Selection of a crystal from crystals of space group Pm-3m by its mean nearest-neighbour distance

We screen 13 crystals of space group Pm-3m for a mean nearest-neighbour distance of 4.031 Å, allowing 0.050 Å, with sequential LAK calculations in VASP.

The candidates and their known mean atomic mass are as follows.

```
candidate  mean atomic mass (u)
Sc3InB                    52.10
Sr4Se3S                   77.43
K4I3Cl                    71.57
Ca3BiN                    68.64
Ti4CN3                    30.69
Al8Pt3Ru5                 81.65
Ba4TeSe3                 114.23
Cs12BiSb3                135.57
AlSn3N                    79.42
Ta3AlC                   116.37
Li4I3Br                   61.05
Sc3TlB                    70.01
ScCo3C                    46.75
```

In earlier results for crystals of space group Pm-3m, crystals with a higher mean atomic mass mostly show a larger mean nearest-neighbour distance. The search relies on this trend.

1. For Ca3BiN, the first candidate, the calculation gives 2.669 Å.
2. The result lies below the target, which points to Cs12BiSb3 with its higher mean atomic mass of 135.57 u. It yields 4.039 Å.

With this result inside the tolerance, the search identifies this crystal and concludes after two runs.